## Dependence of the density of Al4CuRh (P4/mmm) on pressure

A target density of 5.08 g/cm³ for Al4CuRh (P4/mmm), within 0.02 g/cm³, is approached by varying the pressure, with each run computed using PBEsol in Quantum ESPRESSO. Runs could be performed at 0, 3, 6, 9 and 12 GPa only.

At 0 GPa, a value of 4.66 g/cm³ is obtained.
Because pressure raises the density and the current value was too low, 3 GPa was chosen for the next run, giving 4.78 g/cm³.
The change was in the correct direction yet insufficient. A run further along, at 6 GPa, yields 4.89 g/cm³.
Linear estimation based on the last two runs gives a setting of about 11.2 GPa. The run at 12 GPa, the closest available, results in 5.09 g/cm³.
The tolerance is therefore satisfied, and the search was completed after four runs.